**Picking a crystal from crystals of three elements by its minimum direct gap**

Among 10 crystals of three elements, I wanted one with a minimum direct gap of 1.47 eV, to within 0.10 eV. The minimum direct gap was calculated with PBEsol+D3(BJ) in SIESTA 5.4.2 for one candidate at a time. From earlier calculations I have the formation energy for every candidate:

| candidate | structure | formation energy (eV/atom) |
|---|---|---|
| Cs4SeS4 | P-43m | -0.987 |
| Al3As2P | Imm2 | -0.423 |
| Ga5As2P3 | I-4m2 | -0.321 |
| ZnSnO3 | R32 | -1.646 |
| CsCu3S2 | C2/m | -0.599 |
| In3BP4 | P-43m | -0.029 |
| Cd2TeSe | Pmn2_1 | -0.340 |
| BaSi6N8 | Imm2 | -1.498 |
| ZnSiO3 | R-3 | -2.452 |
| Si3GeO8 | Cmmm | -2.571 |

Earlier results for crystals of three elements show that those with a higher formation energy mostly have a smaller minimum direct gap. I used this to guide the choice.

The search starts at ZnSiO3, whose minimum direct gap is 4.45 eV. Above the target, so I went to a higher formation energy. Al3As2P (-0.423 eV/atom) gives 1.48 eV. That is close enough to 1.47 eV, so the search ends with this crystal.